At what strain along [0001] under uniaxial stress does the band gap of B2SbP (R3m) reach 0.22 eV, within 0.01 eV? Calculations with PBEsol in Quantum ESPRESSO 7.5 answer this. Only a limited set of settings is available. It consists of -3, -1.5, 0 and +1.5 %.

The search begins at 0 %, with a result of 0.29 eV.

That is too high. One run does not show which way to go. So a second run follows at -3 %. It gives 0.37 eV.

The linear estimate from the last two runs is +2.6 %. Nearest to that is +1.5 %, which gives 0.22 eV.

This is within the tolerance. The search ends.